## Searching crystals that contain cadmium for a target minimum direct gap

The question here is which of the 11 crystals that contain cadmium comes to a minimum direct gap of 0.6 eV, to within 0.1 eV. Calculations are done one candidate at a time, with HSE03 in VASP. The calculations use structures previously relaxed with a different method, PBEsol. The mean atomic mass of each candidate is already known and is listed below.

```
candidate  structure  mean atomic mass (u)
MgCdS2           R3m                  50.2
CdCu2SnO4       C2/m                  52.8
Cd2AsI           R3m                 106.7
CdHgSeS          R3m                 106.0
MgCdHF3         Cmcm                  32.5
CdHgTeS         P3m1                 118.2
Mg2Cd3Te5       Imm2                 102.4
Cd2SeS          P3m1                  84.0
CdP2          Pna2_1                  58.1
MgCdSe2        P-6m2                  73.7
Zn3Cd2S5         R3m                  58.1
```

Among crystals that contain cadmium, a higher mean atomic mass has mostly gone with a smaller minimum direct gap in earlier results. The search used this as a guide.

1. CdHgTeS is calculated first and gives 0.2 eV.
2. To bring the value up, a candidate with a lower mean atomic mass is needed. Cd2AsI, whose mean atomic mass is 106.7 u, gives 0.4 eV.
3. Draw a straight line through the last two results. It reaches the target near a mean atomic mass of 95.2 u. The closest remaining candidate is Mg2Cd3Te5 (102.4 u), and it gives 2.0 eV.
4. Too high. Moving to a higher mean atomic mass, the search takes CdHgSeS, at 106.0 u, which returns 0.6 eV.

This crystal meets the target within the tolerance, and the search finished after four runs.